We seek, among 8 crystals that contain magnesium, one whose Fermi velocity is 13.655 ×10⁵ m/s within 0.400 ×10⁵ m/s, calculating the Fermi velocity of one candidate at a time with r2SCAN+D3(BJ) in GPAW 26.7.0.

For each candidate, the volume per atom is already available from earlier calculations:

| candidate | volume per atom (Å³) |
|---|---|
| SrMg (CsCl type) | 36.198 |
| LiMg2Ag (Heusler) | 17.820 |
| MgAg (CsCl type) | 17.560 |
| MgCu (CsCl type) | 14.809 |
| MgSiSb2 (P3m1) | 30.206 |
| MgSe2 (CdI2 type) | 22.145 |
| LiMg2Hg (Heusler) | 18.660 |
| MgAu (CsCl type) | 17.179 |

In earlier results for crystals that contain magnesium, the Fermi velocity is mostly lower where the volume per atom is larger. This is used to select among the candidates.

The first candidate is MgAu. Its Fermi velocity: 14.093 ×10⁵ m/s. The result exceeds the target. Next: LiMg2Ag, whose volume per atom is larger (17.820 Å³). Result: 11.058 ×10⁵ m/s. Too low. Next candidate, smaller in volume per atom: MgAg (17.560 Å³), with 13.834 ×10⁵ m/s. This crystal is the one sought, and the search ends.